Exercise: at which strain along [100] under uniaxial stress does the uniaxial stress of HfTiNi2Si4 (Pm) reach -3.001 GPa, within 0.300 GPa? We answer this with calculations using MACE-MPA-0 in MACE. The allowed settings are -2, -1, +1 and +2 %. We cannot run a calculation at any other setting.

First, a run at +1 %. This gives 1.516 GPa. The value so far is too high. We know that more stretching needs more tensile stress. So the next setting is -1 %, on the side this points to. It gives -1.501 GPa. A linear estimate from the last two runs gives about -2.0 %. The nearest available setting is -2 %. There we get -2.966 GPa. The result lies within the tolerance. We are done after three runs.